We want the share of Mg replaced by Ag at which the lattice parameter a of Mg (hcp) reaches 3.167 Å, within 0.002 Å, and we find it with PBEsol calculations in VASP 6.6.1. The runs are limited to 0, 2.78, 4.17 and 6.25 %, and nothing in between.

We begin with 4.17 %, which gives 3.152 Å.

We need a higher value but can't tell the direction from one run, so we check 2.78 %. It gives 3.168 Å. At 2.78 % we get 3.168 Å, which meets the target of 3.167 Å, after two runs in all.